To identify which of 11 crystals of three elements had a minimum direct gap of 1.5 eV within 0.2 eV, the candidates were calculated individually with LDA in FLEUR. Structural relaxation had been carried out separately, with PBEsol, prior to these calculations. Values of the mean atomic mass, already known for every candidate, are given in the table below.

```
candidate        mean atomic mass (u)
BaCa2F6 (P-3m1)                    37
Li8SnO6 (R-3)                      18
Hf2GeO6 (Immm)                     58
MgCdTe2 (P3m1)                     98
Al2InSb3 (Imm2)                    89
BPO4 (I-4)                         18
Si2SnC3 (P3m1)                     35
LuYO3 (R-3c)                       62
GaAlN2 (Pmn2_1)                    31
NaBiS2 (R-3m)                      74
AlGa2N3 (P3m1)                     35
```

The choice of candidates was guided by earlier results for crystals of three elements, in which the minimum direct gap was mostly smaller where the mean atomic mass was higher.

The search began with Al2InSb3, which gave a minimum direct gap of 0.7 eV.

The value lay below the target, so the search moved to a lower mean atomic mass. For NaBiS2, with 74 u, the calculation gave 1.5 eV.

This crystal matched the target of 1.5 eV, and the search ended after two runs.